For GaP (wurtzite), the biaxial strain in the (0001) plane is varied until the minimum direct gap comes within 0.030 eV of 1.871 eV, with each setting calculated in VASP at the G0W0@PBEsol level. Relaxed structures from PBE served as input for the calculations reported here. Runs are restricted to the settings -1.5, -0.75, 0, +0.75 and +1.5 %.

The initial setting is 0 %, for which the calculation gives 1.994 eV.

The value obtained so far lies above the target. To determine the direction in which to proceed, a run at +0.75 % is added, and 1.854 eV is obtained. The search is complete after two runs: the setting +0.75 % gives 1.854 eV, which meets the target of 1.871 eV.